Selecting from crystals that contain hafnium a crystal of given formation energy

Calculations with MACE, using MACE-MPA-0+D3(BJ), are performed candidate by candidate in order to find which of 12 crystals that contain hafnium has a formation energy of -2.1623 eV/atom, within 0.1000 eV/atom.

The table below lists the volume per atom of each candidate, taken from calculations carried out previously.

| candidate | structure | volume per atom (Å³) |
|---|---|---|
| HfZn2GeO6 | R3 | 10.9 |
| HfSnPb2O6 | I4mm | 14.1 |
| HfSiC2 | R3m | 13.1 |
| ZrHfSe4 | I-4m2 | 25.1 |
| CaHfAl2O6 | R32 | 9.9 |
| SrHfO3 | Pnma | 13.7 |
| ZrHf3O8 | P-43m | 11.0 |
| HfO2 | P4_2/nmc | 11.0 |
| Zr3HfSe8 | P-4m2 | 23.2 |
| ZrHfTi2Se8 | Pm | 21.2 |
| ZrHfSiGeO8 | I-4m2 | 11.5 |
| HfTiPb2O6 | P4/mmm | 13.3 |

Which candidate to try is decided with reference to crystals that contain hafnium, for which earlier work shows that a larger volume per atom is mostly accompanied by a higher formation energy.

1. The first candidate is ZrHfSiGeO8, whose formation energy comes out at -3.0804 eV/atom.
2. The next candidate, SrHfO3, has a larger volume per atom, namely 13.7 Å³, since the last result was too low. Its value is -3.6543 eV/atom.
3. That SrHfO3 moves the result away from the target indicates that the volume per atom is only a partial guide. The search is continued. Being too low, the result points towards a larger volume per atom. The choice falls on ZrHfTi2Se8 (21.2 Å³), which gives -1.1541 eV/atom.
4. The next candidate, HfSnPb2O6, has a smaller volume per atom, namely 14.1 Å³, since the last result was too high. Its value is -2.2139 eV/atom.

This crystal therefore meets the requirement, and the search is complete.